Question: at which biaxial strain in the (010) plane does the band gap of HfO2 (Pnma) reach 3.210 eV, within 0.030 eV? We answer this with PBEsol calculations in FLEUR. All calculations start from structures relaxed with PBE. Only the settings -2, -1, 0, +1 and +2 % are available for runs.

The first run, at 0 %, gives 3.349 eV. We are above the target. With one point the direction is unclear, so the next run is at -1 %. It yields 3.522 eV. A straight line through the last two runs reaches the target at about +0.8 %. The nearest available setting is +1 %, which gives 3.194 eV. This value is close enough to the target of 3.210 eV. The search took three runs.